Locating a target maximum atomic spin moment among crystals that contain ruthenium

The question is which of 10 crystals that contain ruthenium has a maximum atomic spin moment of 2.84 μB, within 0.10 μB. The maximum atomic spin moment is calculated with revPBE in SIESTA, one candidate at a time. Before these calculations, the structures were relaxed with PBE.

Earlier calculations supply the density of states near the Fermi level of the candidates, which the table below collects.

```
candidate          DOS within 0.2 eV of the Fermi level (states/eV per atom)
Fe5Pt2Ru (Cmmm)                                                          1.3
Sr2TiRuO6 (I4/m)                                                         0.3
K2RuBr3Cl3 (R3m)                                                         0.6
AlFeNiRu (F-43m)                                                         0.8
Ni3Ru3P4 (Pmm2)                                                          0.6
Sr2RuO4 (I4/mmm)                                                         0.5
Sr2HfRuO6 (I4/m)                                                         0.3
Co2Ru4WMo (P-6m2)                                                        1.1
BaSrRu2O6 (Amm2)                                                         0.6
TiRuO4 (Cmmm)                                                            0.6
```

Among crystals that contain ruthenium, a higher density of states near the Fermi level has mostly come with a larger maximum atomic spin moment in earlier results, which guides the selection.

1. For BaSrRu2O6, the first candidate, the maximum atomic spin moment comes out as 0.38 μB.
2. This result is too low, so a crystal with a higher density of states near the Fermi level is taken next: Fe5Pt2Ru, with a density of states near the Fermi level of 1.3 states/eV per atom. It gives 2.83 μB.

This crystal matches the target, and the search ends here.